The target was a longitudinal speed of sound of 3.0 km/s, within 0.1 km/s. The candidates were 8 crystals of space group P3m1. I calculated one at a time, with PBE in SIESTA. Here are the candidates with their known mean atomic masses:

| candidate | mean atomic mass (u) |
|---|---|
| NiCu2AuSn4 | 107.2 |
| AlGa2SbP2 | 58.4 |
| GaAlP2 | 39.7 |
| ZnCdO2 | 52.4 |
| Al3SbAs2 | 58.8 |
| La2MgAu2Sn | 135.8 |
| Zn4TeSeS2 | 66.5 |
| ZnHgSe2 | 106.0 |

The choice follows a trend seen for crystals of space group P3m1: where the mean atomic mass is higher, the longitudinal speed of sound is mostly lower.

The first candidate was Zn4TeSeS2. Its longitudinal speed of sound came out at 4.4 km/s. Too high. Next was ZnHgSe2, with a higher mean atomic mass of 106.0 u. The result was 3.3 km/s. Drawing a straight line through the last two points gives a mean atomic mass of roughly 116.8 u. NiCu2AuSn4, at 107.2 u, is the nearest one left. It gave 3.9 km/s. NiCu2AuSn4 went the wrong way, despite the rule of thumb. Mean atomic mass clearly isn't the whole story. The search continued. Since the value is too high, the search moves to a higher mean atomic mass. The choice is La2MgAu2Sn (135.8 u), which gives 3.0 km/s. That matches 3.0 km/s within the tolerance. This is the one. It took four runs.